Among 15 crystals of three elements, we look for a cohesive energy of 3.28 eV/atom, within 0.20 eV/atom. The cohesive energy of each candidate is calculated in turn, with LDA in the unnamed plane-wave code.

Here are the candidates together with their known mean atomic mass.

```
candidate         structure  mean atomic mass (u)
PbZrO3                 Amm2                 69.28
Ge2Sb2Te5                Cm                114.09
MoSeS                 P-3m1                 68.99
MgO2H2                P-3m1                 11.66
Sc3InN                Pm-3m                 52.74
NaNbO3                Pm-3m                 32.78
Ba2TiO4              P4/mmm                 55.22
BaTaO3                Pm-3m                 73.26
HfSiO4             I4_1/amd                 45.10
In3SbTe2               Immm                120.24
CsHgBr3    cubic perovskite                114.64
RbCdF3     cubic perovskite                 50.97
ZrSiS                P4/nmm                 50.46
CsGeBr3               Pm-3m                 89.05
ScOF                 P2_1/c                 26.65
```

Among crystals of three elements, a higher mean atomic mass has mostly gone with a lower cohesive energy in earlier results. This tells us where to look first. Our first calculation is for Ba2TiO4, with a result of 6.97 eV/atom. Since we are above the target, we move to a higher mean atomic mass. The candidate is In3SbTe2 (120.24 u), and it gives 3.47 eV/atom. This crystal is the one we were looking for, since its result lies within the tolerance of the target.